Crystals that contain vanadium: screening by minimum direct gap

The minimum direct gap of 13 crystals that contain vanadium is calculated one by one with PBE in VASP until one comes to 2.31 eV within 0.07 eV. For each candidate, the mean nearest-neighbour distance is known from earlier calculations:

| candidate | mean nearest-neighbour distance (Å) |
|---|---|
| Rb3VSe4 (I-42m) | 2.7214 |
| V2Zn2O7 (C2/m) | 1.7700 |
| VCu3Se2S2 (Cmm2) | 2.2840 |
| TaV2SbO10 (Pm) | 1.8165 |
| Ba3V2CdO9 (P-3m1) | 2.0918 |
| BaNb2V2O11 (R-3m) | 1.8464 |
| LuVO4 (I4_1/amd) | 1.8142 |
| Ti2VAlO8 (I-4) | 1.8177 |
| LuYV2O8 (I-4m2) | 1.8157 |
| VGaC2 (P3m1) | 1.9316 |
| VBi2PO8 (I-4) | 1.7830 |
| Y2VAlO7 (Cm) | 1.8393 |
| VGaO4 (I-4m2) | 1.8923 |

In earlier results for crystals that contain vanadium, those whose mean nearest-neighbour distance is larger mostly have a smaller minimum direct gap. The selection follows this rule, restricted to crystals that contain vanadium.

1. First candidate: Ti2VAlO8, giving 1.50 eV.
2. This is too low, so a crystal with a smaller mean nearest-neighbour distance is next: V2Zn2O7, with 1.7700 Å. It gives 2.47 eV.
3. Too high: the search moves to a larger mean nearest-neighbour distance, choosing TaV2SbO10 (1.8165 Å). The result is 1.54 eV.
4. Too low: the search moves to a smaller mean nearest-neighbour distance, choosing VBi2PO8 (1.7830 Å). The result is 2.33 eV.

This matches the target of 2.31 eV within the tolerance, so the crystal is the one looked for.